Calculations with HSE06@PBE in GPAW are used to find which of 11 crystals of three elements has a minimum direct gap of 1.17 eV to within 0.20 eV, treating one candidate at a time. The geometries were not optimized with the present method. They had been relaxed with PBE in advance. The following table lists the candidates with their previously known mean atomic mass.

| candidate | mean atomic mass (u) |
|---|---|
| Ga3AlAs4 (P3m1) | 66.98 |
| Li4BrCl3 (Cmmm) | 26.75 |
| Hf3Ge3N8 (Pm) | 61.82 |
| SnSiO4 (Cmmm) | 35.13 |
| Na4B2O5 (C2/c) | 17.60 |
| WMoO6 (P4/mmm) | 46.97 |
| PbIBr (P4/nmm) | 138.00 |
| Al2AsP (R3m) | 39.96 |
| HfSn3O8 (Pmmm) | 55.22 |
| Li2CO3 (C2/m) | 12.31 |
| Al2TeO6 (Cmmm) | 30.84 |

Among crystals of three elements, earlier results indicate that a higher mean atomic mass mostly goes with a smaller minimum direct gap. The search uses this as a guide.

The search starts with Hf3Ge3N8, for which the calculation gives 2.36 eV. To bring the result down, a candidate with a higher mean atomic mass is needed. The next calculation is for Ga3AlAs4, with a mean atomic mass of 66.98 u, and gives 1.11 eV. This satisfies the tolerance, so the crystal is the one sought. The search required two runs in total.